## Selecting from crystals of space group F-43m by effective electron mass

The task is to find, among 14 crystals of space group F-43m, one whose effective electron mass equals 0.56 mₑ within 0.01 mₑ. Calculations with PBEsol in GPAW are done one candidate at a time. We begin with known results. Earlier calculations provide the band gap of each candidate, as listed below.

```
candidate    band gap (eV)
CsNaGeCl6              1.5
BaSrMgTeO6             2.4
BaMgZrTiO6             1.5
NaLiAg6I8              1.7
HfZn4SnO8              1.0
CsRbYTlCl6             3.8
MgSc4ZnO8              3.6
CsRbLiInCl6            2.9
LiScCo4Se8             0.6
BaSrScTaO6             3.1
Mg4TiSnO8              3.0
HfTiSnPbO6             2.0
CsRbAgSbCl6            1.1
Si7SnC8                1.3
```

Earlier results for crystals of space group F-43m show a pattern. Those with a larger band gap mostly have a larger effective electron mass. This guides the choice of candidates. The starting candidate is Si7SnC8. The value obtained is 0.37 mₑ. The value is too low. A larger band gap is called for, so BaSrMgTeO6 comes next (2.4 eV). The result is 0.36 mₑ. Contrary to the guide, BaSrMgTeO6 took us further from the target. Evidently the band gap does not decide everything. We go on. Since the result is too low, I moved to CsRbYTlCl6, whose band gap is larger at 3.8 eV. The result is 0.70 mₑ. The last two results define a straight line. It reaches the target at a band gap of about 3.2 eV. Among those left, BaSrScTaO6 is closest, at 3.1 eV, and gives 0.54 mₑ. The result lies below the target. We therefore turn to a crystal with a larger band gap: MgSc4ZnO8, at 3.6 eV. Its value is 0.56 mₑ. The search is complete after five runs. This is the crystal sought.